At what pressure does the volume per atom of ZnCd2SeS2 (P3m1) come to 23.0 Å³, within 0.1 Å³? To find out, we ran PBEsol calculations in VASP at several settings. The calculations can only be carried out at 0, 1.5, 3, 4.5 and 6 GPa, so the answer has to come from among these settings.

Starting from 0 GPa, the result is 24.0 Å³. Our current value is too high. Physics points the way here: pressure lowers the volume per atom. Following that, we moved to 1.5 GPa and obtained 23.4 Å³. A linear estimate based on the last two runs suggests about 2.5 GPa, so the next run is at 3 GPa, which comes out at 22.9 Å³. This meets the tolerance, and the search is finished.